# Target maximum zone-centre phonon frequency without LO shift among crystals that contain tantalum

Here I try to find, out of 10 crystals that contain tantalum, one whose maximum zone-centre phonon frequency without LO shift is 364.2 cm⁻¹ within 20.0 cm⁻¹. Each candidate is calculated separately with PET-MAD-S 1.6 in UPET.

The table gives the known mean atomic mass of each candidate.

```
candidate   structure  mean atomic mass (u)
HfTaSi2        P2_1/m                 103.9
TaWMoP3          P3m1                  92.3
ZrHfTa2Si2       Fmm2                 114.6
Ta2NbW2C5        R-3m                  88.3
HfTaAl2          P3m1                 103.4
TaNbO4         Pmn2_1                  56.3
TaRuGe          P-6m2                 118.2
Ta5Nb            P2/m                 166.3
ZrTa4C5          R-3m                  87.5
TaNbN2             Pc                  75.5
```

For crystals that contain tantalum, a higher mean atomic mass has mostly gone with a lower maximum zone-centre phonon frequency without LO shift in earlier results, and this guided my choice.

1. Starting with Ta5Nb, I obtain a maximum zone-centre phonon frequency without LO shift of 159.2 cm⁻¹.
2. Since the value is below the target, I choose TaRuGe, whose mean atomic mass is lower at 118.2 u. Its result is 243.4 cm⁻¹.
3. That is too low, so I take a crystal with a lower mean atomic mass next: HfTaAl2, with 103.4 u. It gives 377.2 cm⁻¹.

This is the crystal I was looking for.